## Control of the maximum zone-centre phonon frequency without LO shift of Al2SbP (P3m1) by pressure

We determine, with PBEsol in VASP, the pressure at which Al2SbP (P3m1) attains a maximum zone-centre phonon frequency without LO shift of 419.14 cm⁻¹ to within 0.70 cm⁻¹. Calculations are available only at 0, 0.5, 1 and 2 GPa.

The run at 0 GPa returns 411.62 cm⁻¹. The opening run at an extreme setting came out too low, which leaves settings on one side only. At 1 GPa, the value is 419.26 cm⁻¹. This meets the target of 419.14 cm⁻¹ within tolerance, ending the search after two runs. By interpolation, the value 419.14 cm⁻¹ itself corresponds to about 0.984 GPa.